# Setting the volume per atom of BN (P-6m2) by varying the pressure

Using vdW-DF-cx in VASP 6.6.1, we search for the pressure at which the volume per atom of BN (P-6m2) equals 7.69 Å³, give or take 0.05 Å³. Since calculations could be done at 0, 2, 4 and 8 GPa only, the question must be answered among these values.

The first run, at 4 GPa, gives 8.08 Å³.

With the value too high, the relevant fact is that pressure lowers the volume per atom. Accordingly the next run uses 8 GPa, giving 7.70 Å³. The result is therefore acceptable and no further runs are needed.